The aim is to find the share of K replaced by Cs that gives KTlO (C2/m) a static permittivity of 10.77, within 0.06. This is worked out with a series of calculations using PBEsol in the unnamed code. Only 0, 25, 50, 75 and 100 % are available as settings for the runs.

A first calculation at 25 % yields 10.65. The value is below the target, and it is not yet clear which way the setting should change. At 75 % the result is 11.12. The target sits between what 25 % and 75 % gave, so the next run goes in between, at 50 %, and yields 10.79. The run at 50 %, with 10.79, meets the target, and the search ends after three runs. To hit 10.77 exactly, interpolation between the runs points to roughly 46.4 %.

All of the runs mentioned so far are collected below, in the order they were done.

```
share replaced (%)  static relative permittivity
25                                         10.65
75                                         11.12
50                                         10.79
```